Workflow record: band gap of MgO (wurtzite) controlled by strain along [1-100] under uniaxial stress

Runs with PBE0@PBE in GPAW 26.7.0 were made to find the strain along [1-100] under uniaxial stress at which MgO (wurtzite) had a band gap of 5.788 eV, within 0.006 eV. These calculations started from structures that had already been relaxed with PBEsol. Calculations could be carried out only at -2.4, -1.6, -0.8 and 0 %.

Starting at −1.6 %, the calculated value was 5.870 eV. The result was too high. With only one point, the direction was unknown, so −0.8 % was tried next, and it gave 5.834 eV. A straight line through the last two runs reached the target at about +0.22 %. The nearest setting available was 0 %, which gave 5.791 eV. With the result within the tolerance around the target of 5.788 eV, the search was complete after three runs.